Goal: an in-plane Young's modulus of 109.67 N/m, within 3.00 N/m, among 13 single layers. Candidates are calculated singly with LDA in CP2K. Previous calculations supply the mean nearest-neighbour distance for all candidates. They are collected in the following table.

```
candidate  mean nearest-neighbour distance (Å)
GeSnPI                                   2.599
ScSnSbTe4                                2.953
ZrTiS6                                   2.279
MoTeSe                                   2.582
Ge                                       2.290
Bi2Se3                                   2.872
PbTe                                     2.937
CdCl2                                    2.618
GeSe                                     2.489
Al3BN4                                   1.605
ZnHgI4                                   2.842
GaTe                                     2.519
TiS3                                     2.231
```

For single layers, earlier results link mean nearest-neighbour distance and in-plane Young's modulus: where the mean nearest-neighbour distance is larger, the in-plane Young's modulus is mostly lower. This trend guides the choice.

For the first candidate, GeSnPI, the result is 66.58 N/m. The result is too low. With a smaller mean nearest-neighbour distance of 2.231 Å, TiS3 is next and gives 91.37 N/m. Too low, so we move to a smaller mean nearest-neighbour distance. For Al3BN4, with 1.605 Å, the result is 139.77 N/m. The search ends without a match. From the results so far and the rule that guided the search, the wanted crystal should have a mean nearest-neighbour distance between 1.605 Å and 2.231 Å. None of the untried candidates falls in that range. The closest result is that of TiS3, with 91.37 N/m.